One of 16 crystals of space group P4/mmm is to be found whose density is 5.8 g/cm³, to within 0.3 g/cm³. PBE calculations in VASP 6.6.1 treat one candidate at a time. Known beforehand is the mean atomic mass of every candidate:

```
candidate  mean atomic mass (u)
TbGa2O3                   57.73
Si5C                      25.41
WGe5                      91.17
CdCl                      73.93
LuGaP2                    76.66
OsTe                     158.91
Mo2Se2S                   76.38
CaSc                      42.52
LaAgS2                    77.72
Ga3BiO4                   60.27
ZrInS3                    60.44
Si3Ge2                    45.90
NaWN2                     58.71
WCl                      109.65
Si2I                      61.02
SrRuN2                    54.18
```

Guide: among crystals of space group P4/mmm, earlier results link a higher mean atomic mass with a higher density in most cases.

The search starts with Ga3BiO4, which gives 6.8 g/cm³. The value exceeds the target, so the choice moves to a lower mean atomic mass. SrRuN2 (54.18 u) gives 6.0 g/cm³. This crystal meets the target 5.8 g/cm³, and the search ends.